## Finding the share of Te replaced by Se that gives Ag2As2Te3S3 (Cm) the lattice parameter b we want

We now use GPAW and PBE to find out at what share of Te replaced by Se the lattice parameter b of Ag2As2Te3S3 (Cm) comes to 8.177 Å, allowing a tolerance of 0.010 Å. Each calculation has to use one of the settings listed here: 0, 33.3, 66.7 and 100 %.

At 100 %, the first run comes out at 8.050 Å.

As the first run was made at an end of the range and fell short, there is just one direction left to explore. Trying 66.7 % gives 8.171 Å.

The result is close enough to the target value of 8.177 Å, so no further runs are needed.